The aim is to determine the biaxial strain in the (100) plane at which the minimum direct gap of Sb2O5 (P2_1/c) reaches 1.854 eV to within 0.020 eV. The question is addressed through calculations with HSE06 in VASP. The calculations were performed on crystal structures that had first been relaxed with r2SCAN. Runs were possible at -1.6, -0.8, 0, +0.8 and +1.6 % only, and the discussion below is confined to these settings.

The search begins at -1.6 %, where the result is 2.049 eV. The value obtained at the extreme setting used first is too high. This leaves only the settings on one side to be examined, beginning with -0.8 %, for which the calculation gives 1.978 eV.

From the last two runs, a linear estimate gives about +0.60 %. Of the available settings, +0.8 % lies closest, and it yields 1.818 eV. The results at -0.8 % and +0.8 % lie on either side of the target. Accordingly, 0 % is calculated next, giving 1.903 eV. Although the target of 1.854 eV falls between the results obtained for 0 % and +0.8 %, which are neighbouring settings, neither result lies within the tolerance. Of the two, +0.8 % comes closest, giving 1.818 eV. A straight line drawn between the two results would meet the target at roughly +0.46 %.